### Which biaxial strain in the (001) plane gives SiGe (Pmma) the volume per atom we want

At what biaxial strain in the (001) plane does the volume per atom of SiGe (Pmma) come to 21.335 Å³ (within 0.020 Å³)? To find out, we ran PBEsol calculations in SIESTA. Runs can only be done at the following settings: -1.5, -1, -0.5 and 0 %.

At -1 %, the first calculation gives 21.473 Å³. Running -1.5 % next gives 21.337 Å³. The choice of side comes from the fact that stretching a crystal usually gives it more volume, and the value before it was too high. With that, the result is inside the tolerance and no further runs are needed.